Task: find the share of Rb replaced by Cs at which RbCl (CsCl type) has a volume per atom of 31.4 Å³ (tolerance 0.2 Å³). Method: PBEsol, in VASP 6.6.1. Only the settings 0, 25, 50, 75 and 100 % are available for calculation.

Starting at 100 %: 33.7 Å³. Since the first run already sat at an end of the range and came out too high, every remaining candidate lies on one side of it. Next: 75 %. Result: 32.8 Å³. The last two runs, joined by a straight line, put the target near 36 %. Run at 25 %, the closest available: 30.7 Å³. Estimate (straight line, last two runs): 42 %. Available setting closest to it: 50 %, with 31.8 Å³. No setting meets the target. The neighbouring settings 25 % and 50 % give results on either side of 31.4 Å³, but neither lies within the tolerance. The closer is 50 %, with 31.8 Å³. Linear interpolation between the two results reaches the target at about 41 %.